To identify which of 15 elemental crystals has a longitudinal speed of sound of 7.3 km/s within 0.6 km/s, we calculate the candidates one at a time with r2SCAN in GPAW 26.7.0. We collect the mean nearest-neighbour distance of the candidates, taken from earlier calculations, in the following table.

```
candidate  structure  mean nearest-neighbour distance (Å)
Pb               hcp                               3.4747
Ru               hcp                               2.6458
Si            I4/mmm                               2.3460
Ge             Pm-3m                               2.6736
C           P4_32_12                               1.5678
Hf               fcc                               3.1724
Ba               bcc                               4.3965
Cu               fcc                               2.5377
C            diamond                               1.5402
Si           diamond                               2.3596
Sb               bcc                               3.2639
Ru               fcc                               2.6811
Mo               bcc                               2.7317
Ag               hcp                               2.9043
Tl               bcc                               3.3798
```

Earlier results for elemental crystals show that those with a larger mean nearest-neighbour distance mostly have a lower longitudinal speed of sound, and this trend guides the choice among the candidates.

For C (diamond), the first candidate, we obtain a longitudinal speed of sound of 18.3 km/s.

This is too high, so we turn to a crystal with a larger mean nearest-neighbour distance: Hf, with 3.1724 Å, gives 3.6 km/s.

The straight line through the last two results meets the target at a mean nearest-neighbour distance of about 2.7616 Å, so Mo, with 2.7317 Å, comes next. It gives 6.6 km/s.

The last two results place the target at a mean nearest-neighbour distance of about 2.6289 Å on a straight line. Nearest among the remaining crystals is Ru (hcp) (2.6458 Å), which gave 7.0 km/s.

With this result, the search finds the crystal that matches the target of 7.3 km/s.